I searched for the biaxial strain in the (100) plane that gave NbAlRu2 (P4/mmm) a volume per atom of 14.213 Å³ within 0.010 Å³, calculating each setting with PBEsol in GPAW. Only the settings -1.5, -1, -0.5 and 0 % were available for runs, so I could not check anything in between.

The first run, at -1.5 %, gave 14.124 Å³.

The result so far was too low, and stretching a crystal usually gives it more volume. That pointed to -0.5 % as the next setting, which gave 14.291 Å³.

The last two runs, joined by a straight line, pointed to about -0.97 %. The closest setting I could use was -1 %, and it gave 14.206 Å³.

With that run inside the tolerance, the search was complete after three runs.

Here are all the runs described above, in the order I ran them:

\begin{tabular}{lr}
\hline
strain (\%) & volume per atom (Å³) \\
\hline
-1.5 & 14.124 \\
-0.5 & 14.291 \\
-1 & 14.206 \\
\hline
\end{tabular}